## How the strain along [0001] under uniaxial stress can be chosen to give Al3Ga2As2P3 (R3m) a required mean nearest-neighbour distance

The task is to find the strain along [0001] under uniaxial stress at which Al3Ga2As2P3 (R3m) has a mean nearest-neighbour distance of 2.427 Å, allowing a deviation of 0.001 Å. To do so, we perform calculations with GFN1-xTB in tblite. It should be kept in mind that runs are possible at 0, +0.75, +1.5 and +2.25 % and at no other settings.

The first run, at 0 %, gives 2.411 Å. The current value is too low. From physics we expect the following: stretching a crystal usually moves its atoms apart. Following this, we continue with +0.75 % and obtain 2.417 Å.

A straight line through the last two results reaches the target at about +2.00 %. The nearest available setting is +2.25 %, which gives 2.427 Å. The result meets the target of 2.427 Å within the tolerance, and no further runs are needed.